**Finding the biaxial strain in the (0001) plane that gives HfN (NiAs type) a target density**

The question is at which biaxial strain in the (0001) plane the density of HfN (NiAs type) reaches 13.591 g/cm³, within 0.070 g/cm³. I answered it with PET-MAD-S 1.6 calculations in UPET. You can't pick an arbitrary value here. Runs are possible only at -3, -1.5, 0, +1.5 and +3 %.

I started at 0 %, which gives 13.901 g/cm³.

The value so far is too high. Since stretching a crystal usually lowers its density, the next setting to try is +1.5 %, and that gives 13.566 g/cm³.

That is within the tolerance, so the search stops here.

An interpolation between the runs puts exactly 13.591 g/cm³ near +1.39 %.